Biaxial strain in the (0001) plane as a control on the in-plane stress of AlGaIn2Sb4 (P3m1)

The task: find the biaxial strain in the (0001) plane at which AlGaIn2Sb4 (P3m1) has an in-plane stress of 1.09 GPa, within 0.20 GPa. We calculate with PBEsol in CP2K 2026.2. We treat the settings as a discrete list: -2.4, -1.2, +1.2 and +2.4 %. A run at any value outside this list is not possible.

The first run, at -2.4 %, gives -2.54 GPa.

So far the result is too low. We know that more stretching needs more tensile stress. This points us to +1.2 %, and the run there gives 1.13 GPa.

The result matches 1.09 GPa within the tolerance, which ends the search.

For exactly 1.09 GPa, interpolation between the runs suggests about +1.16 %.